Using VASP with PBEsol, the formation energy is calculated for candidates from 8 crystals that contain niobium, one at a time, until one reaches −0.706 eV/atom within 0.100 eV/atom.

The mean nearest-neighbour distance of each candidate is known from earlier calculations and is listed below.

```
candidate  structure  mean nearest-neighbour distance (Å)
Ti2NbVO8          Cm                                 1.87
TaNbO5          Pmm2                                 1.89
SrCaNb2O6      Fm-3m                                 2.17
TaNb4P5         C2/m                                 2.46
NbCu3Te4       I-42m                                 2.56
Ca2TiNbO6     P4/mmm                                 2.09
NbCu       CsCl type                                 2.67
TaNb3P4         C2/m                                 2.46
```

For crystals that contain niobium, previous results indicate that the formation energy is mostly higher where the mean nearest-neighbour distance is larger, and the search makes use of this.

The search starts with Ca2TiNbO6, which gives −3.061 eV/atom. The result lies below the target. The next choice, NbCu3Te4, has a larger mean nearest-neighbour distance of 2.56 Å and gives −0.013 eV/atom. With the value above the target, a candidate with a smaller mean nearest-neighbour distance is needed, and TaNb4P5 (2.46 Å) gives −0.666 eV/atom. This crystal is therefore the one being looked for.